Which of the crystals that contain silver has the wanted elastic constant C12

Which of 8 crystals that contain silver has an elastic constant C12 of 120.46 GPa, within 4.00 GPa? The elastic constant C12 is calculated for one candidate at a time with PET-OMat-S in UPET.

The formation energies of the candidates come from earlier calculations. They are as follows.

| candidate | structure | formation energy (eV/atom) |
|---|---|---|
| In3Ag2 | P-3m1 | -0.01 |
| Cd3CoAgPt3 | P4mm | 0.00 |
| YAg2B2C | I4/mmm | -0.06 |
| Al4Co2AgRu | I4/mmm | -0.46 |
| InAgSe2 | R-3m | -0.34 |
| Fe3Ag | Cu3Au type | 0.32 |
| LiNd2AgSb4 | P-4m2 | -0.78 |
| CuAgN | P6_3/mmc | 0.74 |

Within crystals that contain silver, the elastic constant C12 is mostly higher where the formation energy is higher. Earlier results show this trend. It guides which candidate comes next.

1. The first candidate is CuAgN. Its elastic constant C12 comes out at 272.17 GPa.
2. This is too high. A crystal with a lower formation energy is next: InAgSe2, with -0.34 eV/atom. It gives 43.94 GPa.
3. A straight line through the last two results puts the target at a formation energy of about 0.02 eV/atom. Of the candidates left, Cd3CoAgPt3 comes nearest, with 0.00 eV/atom. It gives 90.34 GPa.
4. A linear estimate from the last two results gives a formation energy of about 0.22 eV/atom. The closest remaining candidate is Fe3Ag, at 0.32 eV/atom. The result is 122.41 GPa.

The search ends with this crystal, after four runs. Its result is within the tolerance.